Calculations with SevenNet-0 (SevenNet 0.13.0) were used to establish which biaxial strain in the (0001) plane brings the mean nearest-neighbour distance of NiRu (R-3m) to 2.5569 Å, with a tolerance of 0.0006 Å. Runs are restricted to 0, +1, +2 and +3 %.

A value of 2.5608 Å is obtained in the first run, at +1 %.

Because the value is too high and one point alone gives no direction, the next run is placed at +3 %. It yields 2.5538 Å.

Joining the last two runs by a straight line gives an estimate of about +2.1 %, and the closest setting that can be used, +2 %, gives 2.5570 Å.

At +2 %, the value of 2.5570 Å agrees with 2.5569 Å within the tolerance.